The question was which of 12 crystals of two elements has a band gap of 2.7 eV, to within 0.1 eV. I calculated the band gap for one candidate at a time with HSE06 in the unnamed code. Earlier calculations already give us the mean nearest-neighbour distance for every candidate, listed here:

```json
[
  {"candidate": "ZnS", "structure": "P6_3mc", "mean nearest-neighbour distance (Å)": 2.349},
  {"candidate": "Cu2S", "structure": "Pn-3m", "mean nearest-neighbour distance (Å)": 2.153},
  {"candidate": "Sn2C", "structure": "antifluorite", "mean nearest-neighbour distance (Å)": 2.725},
  {"candidate": "Mg2C", "structure": "antifluorite", "mean nearest-neighbour distance (Å)": 2.344},
  {"candidate": "GaAs", "structure": "rock salt", "mean nearest-neighbour distance (Å)": 2.665},
  {"candidate": "SnO2", "structure": "P4_2/nmc", "mean nearest-neighbour distance (Å)": 2.006},
  {"candidate": "ZnSe", "structure": "P6_3mc", "mean nearest-neighbour distance (Å)": 2.468},
  {"candidate": "Ta2O5", "structure": "Pbam", "mean nearest-neighbour distance (Å)": 1.853},
  {"candidate": "SiC", "structure": "zinc blende", "mean nearest-neighbour distance (Å)": 1.883},
  {"candidate": "Zr2N", "structure": "Pnnm", "mean nearest-neighbour distance (Å)": 2.256},
  {"candidate": "Sn3Pb", "structure": "I-42d", "mean nearest-neighbour distance (Å)": 3.035},
  {"candidate": "NiSn", "structure": "NiAs type", "mean nearest-neighbour distance (Å)": 2.564}
]
```

I chose candidates with one trend in mind: in earlier results for crystals of two elements, those with a larger mean nearest-neighbour distance tend to have a smaller band gap.

1. I started with Ta2O5, which came out at 4.6 eV.
2. That is too high, so the next candidate had a larger mean nearest-neighbour distance: Mg2C, at 2.344 Å. It gave 1.4 eV.
3. Fitting a straight line to the last two results gives a mean nearest-neighbour distance of 2.145 Å or so for the target. Among the rest, Cu2S is closest at 2.153 Å, and its value came to 2.8 eV.

This crystal fits the target, so no further candidates needed checking.